Sought here is the biaxial strain in the (001) plane that gives Y2C3N6 (C2/m) a volume per atom of 13.488 Å³ within 0.050 Å³. The values come from PET-OMat-S in UPET. At settings other than -2.4, -1.2, 0, +1.2 and +2.4 %, no runs can be done.

First run: 0 %, giving 12.987 Å³.

It is known that stretching a crystal usually gives it more volume. With the current value too low, that points to +2.4 %, and the run there gives 13.510 Å³.

This falls within the tolerance, so the search for 13.488 Å³ ends with two runs.